The aim of this series is to determine at which biaxial strain in the (001) plane the density of states near the Fermi level of MnAl2FeSn2 (P-4m2) reaches 0.77 states/eV per atom, within 0.01 states/eV per atom. Calculations with AM05 in VASP 6.6.1 are used to answer this. Runs are possible at -3.6, -2.4, -1.2 and 0 % and at no other settings.

The initial run was made at 0 % and produced 0.82 states/eV per atom.
The first run used the setting at one end of the range, and its value came out too high. That leaves only the settings on one side, so -1.2 % is tried next. It gives 0.77 states/eV per atom.
This value agrees with the target of 0.77 states/eV per atom within the tolerance, and the search ends here.